### Finding the pressure that gives HfSnO4 (R-3m) a chosen volume per atom

The task is to find the pressure at which HfSnO4 (R-3m) has a volume per atom of 10.477 Å³, within 0.040 Å³, using SevenNet-l3i5 in SevenNet. The choice is limited to 0, 5, 10, 15 and 20 GPa, since runs are possible only there.

Starting at 0 GPa, the value is 11.165 Å³. The value so far is too high. Since pressure lowers the volume per atom, the next setting is 10 GPa, which gives 10.671 Å³. Through the last two results, a straight line meets the target at about 13.9 GPa, so the next run is at 15 GPa. It gives 10.465 Å³. This meets the target: at 15 GPa the value is 10.465 Å³, found after three runs.